Search over share of C replaced by Si for C (diamond): the volume per atom should come to 8.4 Å³ within 0.8 Å³. Calculations: revPBE, GPAW. Runs are limited to 0, 25, 50, 87.5 and 100 %.

The first run, at 87.5 %, gives 17.8 Å³. The value is above the target, and the direction is not yet known. Second run at 50 % gives 10.7 Å³.

Not far enough yet. 25 %, further on, yields 8.2 Å³. That lies close enough to the target of 8.4 Å³, and the search stops here after three runs. By interpolation, 8.4 Å³ exactly would fall at about 27.0 %.